The question here is at which share of Si replaced by Ge the maximum zone-centre vibration frequency of NiSi2 (fluorite) reaches 235.1 cm⁻¹, within 8.0 cm⁻¹, and we answer it with PET-OMAD-S calculations in UPET 0.3.1. Only the settings 0, 37.5, 50, 75 and 100 % are available for runs, so the search is limited to these.

The search begins at 37.5 %, where the value is 347.8 cm⁻¹. This is too high, and a single run does not tell us which way to go, so a second run is made at 50 %. It gives 319.2 cm⁻¹.

Fitting a straight line through the two most recent results gives about 87 %, and the nearest setting, 75 %, yields 285.7 cm⁻¹. The change was in the right direction but not large enough, so the next run at 100 % goes further and gives 238.9 cm⁻¹. That is close enough to the target of 235.1 cm⁻¹, and no further runs are needed.